The task in this entry is to find the biaxial strain in the (10-10) plane at which the static permittivity of SrTiO3 (R-3) comes to 18.4, with a tolerance of 0.2. I use PBEsol in the unnamed code. For this question I am restricted to runs at -1.5, 0, +1.5 and +3 %.

A first calculation at 0 % yields 17.3. This lies too low, but from one point I cannot tell which way the setting should move. A second run at +3 % gives 19.5. Drawing a straight line through the two latest results, I expect the target at roughly +1.5 %. The nearest setting I can use is +1.5 %. It gives 18.3. This result lies close enough to 18.4, and the search ends after three runs.